Problem: 8 films that contain selenium are candidates for an ionisation energy of 6.713 eV, within 0.050 eV. We calculate them one by one with PBE0@PBE in GPAW. The structures had been relaxed beforehand with a different method, LDA.

Start from band gap, known for each candidate from earlier calculations.

| candidate | crystal structure | film | band gap (eV) |
|---|---|---|---|
| MgZn2SeS2(010) | – | 12 Å, Se at the surface | 4.1 |
| Ge3Se2O4(101) | – | 7 Å, Se at the surface | 2.0 |
| Si4SeO7(110) | – | 12 Å, Se at the surface | 4.5 |
| Bi2SeO2(101) | I4/mmm | 11.0 Å | 2.8 |
| Li2Bi2Se3S(100) | Imm2 | 11.2 Å | 2.0 |
| NaAlSeS(11-20) | R3m | 16.2 Å | 3.6 |
| ZnCd2Te2Se(010) | Imm2 | 10.9 Å | 2.6 |
| GeSe2(010) | Fdd2 | 15.5 Å | 3.0 |

Earlier results for films that contain selenium show band gap and ionisation energy mostly rising together: a larger band gap, a higher ionisation energy. The next candidate is chosen accordingly. Candidate 1 is Si4SeO7(110), which gives 7.764 eV. This is too high, so a crystal with a smaller band gap comes next: GeSe2(010), with a band gap of 3.0 eV. It gives 6.705 eV. This is the one looked for. It agrees with 6.713 eV within the tolerance.